Goal: the number of layers that brings the minimum direct gap of HfS2 (CdI2 type) to 1.84 eV, within 0.01 eV. Each run is a calculation with LDA in FLEUR. The structures used here come from earlier relaxations with PBE+D3(BJ). The calculations can be set up at 1, 2, 3 and 5 layers, and at no other settings.

The first run, at 3 layers, gives 1.75 eV. The value is too low, but one point does not show the direction. I try 1 layer next, which gives 1.88 eV. With the target between the runs at 1 layer and 3 layers, the next one is at 2 layers, giving 1.84 eV. With this result inside the tolerance, the search is complete after three runs.